The target is a minimum direct gap of 7.43 eV for MgHf2O5 (Cmcm), with a tolerance of 0.01 eV. The setting varied is the strain along [010] under uniaxial stress. Each run uses PBE0@PBE in GPAW 26.7.0. The structures used here come from an earlier relaxation with r2SCAN. Calculations are available only at -2.4, -1.6, -0.8 and 0 %.

The search starts at 0 %. The result is 7.30 eV. The first run used an extreme setting. Its value was too low. Only settings on one side remain. The next run uses -1.6 %. It gives 7.43 eV. The tolerance is met. The search took two runs in total.